Locating a crystal with a specified formation energy among crystals that contain iridium

Which of the 9 crystals that contain iridium has a formation energy of -0.31 eV/atom, to within 0.03 eV/atom? The formation energy is calculated for one candidate at a time with PBEsol in VASP 6.6.1. For reference, the table below lists the mean nearest-neighbour distance of every candidate, taken from earlier calculations.

| candidate | structure | mean nearest-neighbour distance (Å) |
|---|---|---|
| IrSi | Pnma | 2.4124 |
| AlCuIr | P3m1 | 2.5408 |
| IrRuMo2Si8 | Cmmm | 2.4685 |
| TaNbIr4Mo2Si4 | Pm | 2.4400 |
| CoIrSi | P6_3/mmc | 2.3915 |
| Co3Ir5Mo8 | Fmm2 | 2.6437 |
| NbIr2RuO8 | Cmm2 | 1.9694 |
| Co2PtIr | C2/m | 2.5764 |
| PdIr | Pmmn | 2.6559 |

The choice of candidate is guided by earlier results for crystals that contain iridium: in these, the mean nearest-neighbour distance and formation energy mostly rise together, so a larger mean nearest-neighbour distance points to a higher formation energy.

1. For the first candidate, NbIr2RuO8, the result is -1.42 eV/atom.
2. As the value falls short of the target, a crystal with a larger mean nearest-neighbour distance is chosen next. This is IrRuMo2Si8, at 2.4685 Å, and the result is -0.30 eV/atom.

As this falls within the tolerance, the search ends with this crystal after two runs.